Determination of the pressure at which BiSbO4 (P-4m2) attains a target density

The aim was to find the pressure at which the density of BiSbO4 (P-4m2) reached 9.128 g/cm³ within 0.040 g/cm³. This was determined from r2SCAN calculations in the unnamed code. The grid of settings comprised 0, 5, 10 and 15 GPa only.

A first calculation was made at 0 GPa and gave 8.542 g/cm³.

The run so far had given a value that was too low. The next setting, 10 GPa, was taken on the side indicated because pressure raises the density. It yielded 9.106 g/cm³. This agreed with the target of 9.128 g/cm³ within the tolerance, and no more runs were needed after two runs.